Which of 8 films with (110) faces that contain ruthenium has a work function of 4.275 eV, within 0.030 eV? Calculations with PBE in VASP answer this, one candidate at a time.

For each of the candidates, the mean nearest-neighbour distance has been determined in previous calculations. The values are as follows.

| candidate | crystal structure | film | mean nearest-neighbour distance (Å) |
|---|---|---|---|
| TiTaAlRu(110) | – | 9 Å, Al at the surface | 2.68 |
| Al2CuRu(110) | Cmme | 8.7 Å | 2.53 |
| ScRu(110) | CsCl type | 9.1 Å | 2.73 |
| Al2CoRu(110) | Heusler | 4.1 Å | 2.52 |
| ScAlRu2(110) | – | 9 Å, Al at the surface | 2.64 |
| FeRu(110) | – | 8 Å, Ru at the surface | 2.45 |
| CoRuSi2(110) | P4/mmm | 4.1 Å | 2.39 |
| TiAlAgRu(110) | F-43m | 6.6 Å | 2.63 |

Earlier results for films with (110) faces that contain ruthenium show that those with a larger mean nearest-neighbour distance mostly have a smaller work function. This guides the choice among the candidates. Taking ScRu(110) as the first candidate, we obtain a work function of 3.986 eV. To raise the result, a crystal with a smaller mean nearest-neighbour distance is chosen, namely ScAlRu2(110) at 2.64 Å, and it yields 4.578 eV. The last two results, read as a straight line, place the target at a mean nearest-neighbour distance of about 2.69 Å. This points to TiTaAlRu(110), the nearest of the remaining candidates at 2.68 Å, which gives 4.385 eV. Taken together, the results so far and the rule that guided the search place the wanted crystal at a mean nearest-neighbour distance between 2.68 Å and 2.73 Å. None of the candidates not yet computed falls within that interval, so the search ends here without a match. The closest result was that of TiTaAlRu(110), at 4.385 eV.